**Finding the pressure at which CdS (wurtzite) reaches a set change in volume per atom**

I want the pressure at which CdS (wurtzite) has a change in volume per atom of −3.68 %, to within 0.30 %. The runs are Stillinger-Weber calculations in LAMMPS 22 Jul 2025. The settings available to me are 1, 2, 3 and 4 GPa, and no others.

The first setting I try is 2 GPa. Result: −3.09 %. The value is above the target, but one point is not enough to know which way to go. At 3 GPa I get −4.50 %. Neither 2 GPa nor 3 GPa gets within the tolerance of the target, although −3.68 % lies between their results and no setting lies between them. I record 2 GPa as closest, at −3.09 %. By linear interpolation, −3.68 % would be reached at about 2.4 GPa.